Selecting a crystal from crystals that contain indium by its shear modulus

The aim of this numerical experiment is to find, among 11 crystals that contain indium, one whose shear modulus is 40.1 GPa within 2.0 GPa. The shear modulus is calculated with MACE-MPA-0 in MACE, one candidate at a time. The starting point is the mean nearest-neighbour distance of the candidates, taken from earlier calculations and given in the following table.

\begin{tabular}{lr}
\hline
candidate & mean nearest-neighbour distance (Å) \\
\hline
In2NiCu (P2/m) & 2.64 \\
GaIn3As4 (Pmm2) & 2.59 \\
Ga3In2Sb5 (Imm2) & 2.72 \\
AlIn2B3N6 (Cm) & 1.63 \\
AlGaIn6Te7S (Cm) & 2.81 \\
In2Ag3Sn (P4/mmm) & 3.08 \\
GaIn3P4 (Pmm2) & 2.49 \\
Ga3InB2P6 (C2) & 2.15 \\
In5Ag (P4/mmm) & 3.18 \\
Al2InAs3 (Cm) & 2.50 \\
LuIn2BiO6 (P-3m1) & 2.17 \\
\hline
\end{tabular}

The choice of candidate follows a trend seen in earlier results for crystals that contain indium: where the mean nearest-neighbour distance is larger, the shear modulus is mostly lower. As the first candidate we take AlGaIn6Te7S. Its shear modulus comes out at 11.1 GPa. Since the result lies below the target, we turn to a crystal with a smaller mean nearest-neighbour distance, namely Ga3InB2P6 at 2.15 Å. It gives 41.6 GPa. This lies within the tolerance around the target of 40.1 GPa, so this crystal is the one sought, found after two runs.